Finding the pressure that gives TiSe2 (CdI2 type) the wanted volume per atom

Let's find which pressure brings the volume per atom of TiSe2 (CdI2 type) to 21.321 Å³, within 0.100 Å³. The calculations use optB88-vdW in CP2K. The set of possible runs is limited to 0, 1.5, 3 and 6 GPa.

Starting at 0 GPa, the result is 22.587 Å³. The value so far is too high. We know that pressure lowers the volume per atom, so the next setting should lie on the side that corrects this. That points to 1.5 GPa, which gives 21.681 Å³.

That went the right way without reaching the target. Going further, to 6 GPa, gives 20.037 Å³. If we draw a straight line through the last two runs, it reaches the target at about 2.5 GPa. The nearest setting we can use is 3 GPa, and that gives 21.023 Å³. Neither 1.5 GPa nor 3 GPa gives a result within the tolerance of the goal, even though 21.321 Å³ lies between them and they are neighbours. The closer one is 3 GPa, which gives 21.023 Å³. Interpolating linearly between the two results, we would expect to reach the target at about 2.3 GPa.

Here are all the runs described above, in the order they were made.

```
pressure (GPa)  volume per atom (Å³)
0                             22.587
1.5                           21.681
6                             20.037
3                             21.023
```